**Finding the biaxial strain in the (0001) plane at which TaB2 (P6/mmm) has the maximum zone-centre phonon frequency without LO shift we want**

Take TaB2 (P6/mmm). We change its biaxial strain in the (0001) plane until the maximum zone-centre phonon frequency without LO shift is 783 cm⁻¹, within 4 cm⁻¹. The calculations are PBEsol, done in VASP. The catch is that runs exist for -0.75, 0, +0.75 and +1.5 % and for nothing in between.

We start at 0 %. The result is 814 cm⁻¹.

Too high. With only one point, the direction is unclear. A second run at +0.75 % gives 786 cm⁻¹.

That result falls inside the tolerance. The search ends here, with two runs in total.